Which of the crystals of space group C222 reaches the wanted formation energy

Task: among 12 crystals of space group C222, find one whose formation energy is -0.53 eV/atom, within 0.10 eV/atom. The formation energy comes from PBEsol calculations in VASP, done one at a time.

Earlier calculations give the volume per atom for each candidate, as listed below.

\begin{tabular}{lr}
\hline
candidate & volume per atom (Å³) \\
\hline
Al8Cu3Ru & 14.78 \\
HfTi2WO8 & 12.36 \\
AlSi2S6 & 27.32 \\
ZrGe2SnO8 & 12.35 \\
HfNb3O8 & 12.21 \\
HfW3O8 & 11.25 \\
WMo2Si6 & 13.25 \\
TiC2O6 & 11.37 \\
In3SbP2 & 28.24 \\
NiSn8Sb & 25.37 \\
Nb3Si4As2 & 14.90 \\
Ge2BiSb3Te8 & 31.23 \\
\hline
\end{tabular}

For crystals of space group C222, earlier results show that the formation energy is mostly higher where the volume per atom is larger. This helps in choosing which candidate to try. The first candidate is ZrGe2SnO8. Its formation energy comes out as -2.09 eV/atom. That is too low, so the next candidate has a larger volume per atom: NiSn8Sb, with 25.37 Å³. It gives -0.05 eV/atom. That is too high, so the next candidate has a smaller volume per atom: Nb3Si4As2, with 14.90 Å³. It gives -0.55 eV/atom. That settles it: this is the crystal that was looked for.